Finding the share of B replaced by Al that gives BN (single layer) a chosen band gap

The question here is at which share of B replaced by Al the band gap of BN (single layer) reaches 3.89 eV, within 0.08 eV. We answer it with rVV10 calculations in VASP 6.6.1. All structures used here were first relaxed with PBEsol. The choice is limited to 0, 25, 50, 75 and 100 %. Runs at other settings are not possible.

The first run, at 100 %, gives 2.73 eV.

Because the first run already sat at the end of the range and came out too low, every remaining setting lies on one side of it. We therefore continued with 75 % and obtained 2.78 eV.

We need to go further in the same direction, and 50 % gives 3.10 eV.

The result moved toward the target without reaching it. Going further, to 25 %, gives 3.86 eV.

That is close enough to the target of 3.89 eV, and the search stops after four runs.